At what share of P replaced by Sb does In4AsP3 (P-43m) get a volume per atom of 34.573 Å³, within 0.400 Å³? Calculations with PBE in VASP 6.6.1 answer that. The available runs are at 0, 33.3, 66.7 and 100 %, and computing at any other setting was not possible.

First try: 66.7 %, which gives 32.109 Å³. Since the value is too low and a single point gives no direction, I tried 33.3 % next, which gives 29.617 Å³. Based on a straight line through the previous two runs, about 100 % should do it. Running at 100 %, the nearest option, gives 34.763 Å³. That is within tolerance of the target, so the search stops here.